# Finding the pressure that gives TiNbAlRu (F-43m) a chosen change in volume per atom

The aim is to find the pressure for which TiNbAlRu (F-43m) has a change in volume per atom of −3.20 %, with a tolerance of 0.20 %. Each run is a calculation with PBEsol in VASP. Results can be looked up for the settings 2.5, 5, 7.5 and 10 GPa, but not for any intermediate setting.

We start at 2.5 GPa, which gives −1.32 %. The first run was made at an extreme setting, and the result was above the target. Only one side of the range is left to try. With 7.5 GPa the value is −3.72 %. Since the results at 2.5 GPa and 7.5 GPa bracket the target, we try 5 GPa, which lies between them, and get −2.56 %. No setting reaches the target. The neighbouring settings 5 GPa and 7.5 GPa give results on either side of −3.20 %, but neither is within the tolerance. The closer one is 7.5 GPa, with −3.72 %. A straight line between the two results reaches −3.20 % at about 6.4 GPa.